## Finding a chosen effective hole mass among crystals of space group Amm2

The target is an effective hole mass of 1.292 mₑ, within 0.060 mₑ. There are 9 crystals of space group Amm2 to choose from. Candidates are calculated one by one, using PBE in GPAW. For each candidate, the band gap has already been calculated. The values are collected below.

| candidate | band gap (eV) |
|---|---|
| MgV2GeO8 | 0.8 |
| Ga2In2AsP3 | 0.4 |
| CaZn3O4 | 1.2 |
| NaYZr2O6 | 3.5 |
| KYTi2O6 | 2.3 |
| KScTi2O6 | 2.5 |
| AlGaB2N4 | 3.1 |
| Al4SbAs2P | 0.7 |
| KLaTi2O6 | 2.1 |

Earlier results cover crystals of space group Amm2. In them, the effective hole mass is mostly larger where the band gap is larger. This helps decide which candidate to try.

The first candidate is KYTi2O6. Its effective hole mass comes out at 1.409 mₑ.

The value is too high. The next crystal, KLaTi2O6, has a smaller band gap: 2.1 eV. It gives 1.281 mₑ.

The search ends here. This crystal is the one sought.